The question addressed here was at which volume per atom the pressure of Cu (bcc) would equal 6 GPa to within 1 GPa. It was answered with revPBE calculations in the unnamed plane-wave code. The grid of settings comprised 11.337, 11.83, 12.323 and 13.309 Å³ only.

The search began at 12.323 Å³, where the value was 0 GPa.
The result was too low. It is known that a smaller volume means a higher pressure. The search therefore moved to 11.83 Å³, and this run gave 6 GPa.
The result met the target of 6 GPa within the tolerance, so no further runs were made.